Adjusting thickness of a film with (11-20) faces to reach a target surface energy for ZrBeSi (P6_3/mmc)

This search looks for the thickness of a film with (11-20) faces at which the surface energy of ZrBeSi (P6_3/mmc) equals 2.307 J/m² within 0.005 J/m². Each run is a PBE calculation in GPAW. In this workflow I am limited to the settings 3.7, 5.6, 7.4 and 9.3 Å.

The first run, at 5.6 Å, gives 2.288 J/m². Too low so far. I need a second point to see the direction, and the run at 9.3 Å gives 2.318 J/m². The results at 5.6 Å and 9.3 Å bracket the target. A run at 7.4 Å, in between, gives 2.306 J/m². The value is within the tolerance, which completes the search in three runs.